We search 10 films that contain bismuth for an ionisation energy of 5.5 eV, within 0.1 eV. Each candidate is calculated in turn with HSE06@PBE in GPAW 26.7.0. Relaxation of the structures was done earlier with PBEsol, not with the method used here.

The band gap of each candidate is known from earlier calculations:

| candidate | crystal structure | film | band gap (eV) |
|---|---|---|---|
| SrBiSbO6(11-20) | P312 | 5.4 Å | 3.0 |
| Bi2O3(001) | Pccn | 5.6 Å | 2.5 |
| Al3BiAs2(100) | I-4m2 | 10.4 Å | 0.7 |
| AlBiO3(11-20) | R3c | 8.0 Å | 3.3 |
| Bi2Se2O(100) | P4/nmm | 4.0 Å | 1.9 |
| Ga5In3Bi2N10(11-20) | – | 8 Å, Bi at the surface | 2.4 |
| NaBiS2(11-20) | R-3m | 6.0 Å | 1.0 |
| Pb2Bi2Te5(010) | Cm | 6.3 Å | 1.4 |
| BiSbSe3(100) | Pnma | 17.4 Å | 1.4 |
| CsBiClF5(11-20) | – | 8 Å, Cl at the surface | 3.8 |

Earlier data on films that contain bismuth show a trend. A larger band gap mostly comes with a higher ionisation energy. First candidate: CsBiClF5(11-20). Result: 9.6 eV. To bring the value down, a crystal with a smaller band gap is chosen. This is NaBiS2(11-20) (1.0 eV), which gives 4.8 eV. Too low. Next is Pb2Bi2Te5(010), whose band gap is larger at 1.4 eV. The result is 4.9 eV. To bring the value up, a crystal with a larger band gap is chosen. This is Ga5In3Bi2N10(11-20) (2.4 eV), which gives 5.4 eV. This crystal is the one that was looked for.